Here is how I searched 11 crystals that contain germanium for a Young's modulus of 73 GPa, within 5 GPa. The runs used MACE-MPA-0 in MACE, one candidate at a time. The table lists the volume per atom of every candidate. These values come from earlier calculations.

| candidate | volume per atom (Å³) |
|---|---|
| CoNi3PtGe (P3m1) | 12.253 |
| Si3Ge3Sn2 (Cm) | 24.725 |
| InAgGe2O6 (R-3) | 14.233 |
| HfTaCo4Ge4 (Cmmm) | 14.148 |
| CoNi2Si3Ge3 (Imm2) | 14.470 |
| Zr3GeO8 (P-43m) | 11.243 |
| Co5Pd3SiGe3 (P3m1) | 13.129 |
| NiRuSiGe (P4mm) | 12.659 |
| Cu4Hg2GeSnTe8 (Amm2) | 30.619 |
| ZrHfCo4SiGe3 (Amm2) | 14.337 |
| Pd4SiGe3 (I4mm) | 15.497 |

Earlier results help here. For crystals that contain germanium, those with a larger volume per atom mostly show a lower Young's modulus. So the volume per atom guides the search.

First up was Zr3GeO8. The result was 219 GPa. The value was too high, so the next candidate needed a larger volume per atom. Si3Ge3Sn2 has 24.725 Å³. Its result was 76 GPa. That matches 73 GPa within the tolerance. This is the one. It took two runs.